For Cs6ZnSnS6 (Cm), find the biaxial strain in the (100) plane that gives a strain normal to the plane of 2.25 %, within 0.20 %. Method PET-MAD-S 1.6, program UPET. Choice of setting is restricted to -2.4, -1.2, +1.2 and +2.4 %.

At +2.4 % the result is −1.77 %. Value too low. Because a crystal that is stretched in a plane usually gets thinner across it, the search moves to +1.2 %. Result: −0.82 %. A straight line through the last two results points to about −2.7 %. −2.4 % is the nearest setting and gives 2.16 %. Done: −2.4 % gives 2.16 %, close enough to 2.25 %, in three runs.